Task: find which of 11 crystals that contain indium has a bulk modulus of 144.7 GPa, within 5.0 GPa. The bulk modulus is calculated for one candidate at a time, with SevenNet-0 in SevenNet 0.13.0.

The table lists the formation energy for each candidate, from earlier calculations.

\begin{tabular}{lrr}
\hline
candidate & structure & formation energy (eV/atom) \\
\hline
Y2Sc2AlInN6 & C2 & -1.32 \\
YGaIn2O6 & R3 & -2.12 \\
Sc2Al3GaIn2O12 & R3 & -2.61 \\
AlIn3Au2Sb6 & C222 & -0.09 \\
HfIn2GeO7 & Cm & -2.13 \\
Y3InP3N & P4/mmm & -1.04 \\
Ga2In5As6P & R3m & -0.25 \\
CaIn2AsP & P6\_3mc & -0.60 \\
In8Sb3As2P3 & Pm & -0.15 \\
AlIn4Sb5 & I-4 & -0.13 \\
AlGaIn3P5 & R3m & -0.32 \\
\hline
\end{tabular}

In earlier results for crystals that contain indium, formation energy and bulk modulus mostly move in opposite directions. A higher formation energy points to a lower bulk modulus. The next candidate is picked on that basis.

Run 1 is AlGaIn3P5. The bulk modulus comes out at 63.1 GPa. Too low, so we look for a lower formation energy. YGaIn2O6 has -2.12 eV/atom. It gives 145.7 GPa. This is the crystal in question, and the search is done.